### Picking a crystal with a set maximum atomic spin moment from crystals of space group C2/m that contain tellurium

The question is which of 8 crystals of space group C2/m that contain tellurium has a maximum atomic spin moment of 2.667 μB, within 0.060 μB. The maximum atomic spin moment is calculated with rev-vdW-DF2 in VASP, one candidate at a time. From earlier calculations, the mean nearest-neighbour distance of each candidate is already known:

```
candidate  mean nearest-neighbour distance (Å)
TiCrTe4                                   2.72
Hf2VTe2S4                                 2.55
MnBiTe3                                   2.76
CrPTe3                                    2.57
MnAsTe3                                   2.63
Ti2VTe2S4                                 2.44
CoCuTe3                                   2.58
MnSbTe3                                   2.73
```

Going by earlier results for crystals of space group C2/m that contain tellurium, those with a larger mean nearest-neighbour distance mostly have a larger maximum atomic spin moment. This guides which one to try.

The first candidate is MnBiTe3, and its maximum atomic spin moment comes out as 2.919 μB.

That is too high, so a crystal with a smaller mean nearest-neighbour distance comes next: MnSbTe3, whose mean nearest-neighbour distance is 2.73 Å. It gives 2.825 μB.

With the last result too high, TiCrTe4 follows (mean nearest-neighbour distance 2.72 Å, which is smaller), and it gives 2.660 μB.

With that, the search is over, since this crystal meets the target within tolerance.